Sought: the thickness of a film with (110) faces at which InAs (zinc blende) has an ionisation energy of 4.76 eV, within 0.01 eV. Calculated with revPBE in SIESTA. Geometries come from a prior relaxation with PBEsol. The settings open to calculation are 4.3, 8.6, 12.9 and 17.2 Å, and no others.

At 12.9 Å the result is 4.71 eV.

The result lies below the target, and a single run gives no direction. The run at 8.6 Å gives 4.76 eV. This meets the target within the tolerance. The search ends after two runs.